Let's find which strain along [111] under uniaxial stress brings the volume per atom of LaOs4As12 (Im-3) to 18.430 Å³, within 0.010 Å³. The calculations use r2SCAN in VASP 6.6.1. The set of possible runs is limited to -2.4, -1.6, -0.8 and 0 %.

Starting at −0.8 %, the result is 18.497 Å³. The value so far is too high. We know that stretching a crystal usually gives it more volume, so the next setting should lie on the side that corrects this. That points to −1.6 %, which gives 18.426 Å³. This result is within the tolerance, which ends the search. Interpolating between the runs, we'd hit exactly 18.430 Å³ at about −1.555 %.